Setting the minimum direct gap of Li2HfMoO6 (R3) by varying the biaxial strain in the (0001) plane

We look for the biaxial strain in the (0001) plane that brings the minimum direct gap of Li2HfMoO6 (R3) to 3.47 eV, allowing a tolerance of 0.01 eV. The calculations use r2SCAN in VASP. Structural relaxation was carried out earlier with PBEsol and not repeated for these calculations. Calculations are available only at -1.6, -0.8, 0, +0.8 and +1.6 %, so the answer has to be one of these settings.

The search opens with a run at +1.6 %, which gives 3.58 eV. The first run used a setting at the end of the available range, and its result was too high. Only settings on one side therefore remain, and the next to try is 0 %, which gives 3.54 eV. That was in the right direction but fell short, so the next run is at −0.8 %, further along, which gives 3.51 eV. Fitting a straight line to the last two runs puts the target at about −1.87 %. We take −1.6 %, as close as we can get, and find 3.46 eV. The result is therefore acceptable and no further runs are needed.